Runs with r2SCAN in VASP 6.6.1 are used to find the biaxial strain in the (0001) plane that brings the volume per atom of Ge11C (P3m1) to 21.3 Å³, within 0.1 Å³. The choice is limited to -0.8, 0, +0.8 and +1.6 %, since runs are possible only there.

At 0 %, the first run gives 21.1 Å³. So far the result is too low, and stretching a crystal usually gives it more volume. The search therefore continues with +1.6 %, giving 21.7 Å³. By a straight line through the last two points the target lies at about +0.53 %. The run at +0.8 %, nearest to it, gives 21.4 Å³. That lies close enough to the target of 21.3 Å³, and the search stops here.